The target is a mean nearest-neighbour distance of 2.401 Å, within 0.040 Å. The candidates are 11 crystals of space group Ima2. Each run uses PBEsol in SIESTA on one candidate.

The mean atomic mass is known for all candidates. The table lists it.

```json
[
  {"candidate": "Ba2ZnBiAs", "mean atomic mass (u)": 124.79},
  {"candidate": "AlGa2InAsP3", "mean atomic mass (u)": 56.14},
  {"candidate": "MgZn2HgO4", "mean atomic mass (u)": 52.46},
  {"candidate": "MgSnP2", "mean atomic mass (u)": 51.24},
  {"candidate": "MgZn2CdO4", "mean atomic mass (u)": 41.43},
  {"candidate": "AlInSbAs", "mean atomic mass (u)": 84.62},
  {"candidate": "MgSnAs2", "mean atomic mass (u)": 73.21},
  {"candidate": "Ga2TeSe", "mean atomic mass (u)": 86.50},
  {"candidate": "MgZn2HgSe2S2", "mean atomic mass (u)": 72.21},
  {"candidate": "SiGeC", "mean atomic mass (u)": 37.58},
  {"candidate": "MgSnSb2", "mean atomic mass (u)": 96.63}
]
```

Within crystals of space group Ima2, the mean nearest-neighbour distance is mostly larger where the mean atomic mass is higher. This rule from earlier results directs the search.

A first calculation for MgZn2CdO4 yields a mean nearest-neighbour distance of 1.978 Å.

The value is below the target. The next candidate should have a higher mean atomic mass. MgZn2HgSe2S2 has 72.21 u, and it gives 2.422 Å.

This value is close enough to the target. No further crystal is checked.